**Si3Ge (P2/m): the biaxial strain in the (001) plane that gives a chosen volume per atom**

This section asks which biaxial strain in the (001) plane gives Si3Ge (P2/m) a volume per atom of 20.939 Å³, within 0.040 Å³, and answers it with r2SCAN calculations in VASP. Calculations can be done at 0, +0.8, +1.6 and +2.4 % and at no other setting.

A first calculation at 0 % yields 20.687 Å³. It is known that stretching a crystal usually gives it more volume. With the current value too low, the search continues at +0.8 %, which yields 20.949 Å³. The result lies close enough to 20.939 Å³, so the search stops after two runs. An interpolation between runs puts the exact value of 20.939 Å³ at about +0.769 %.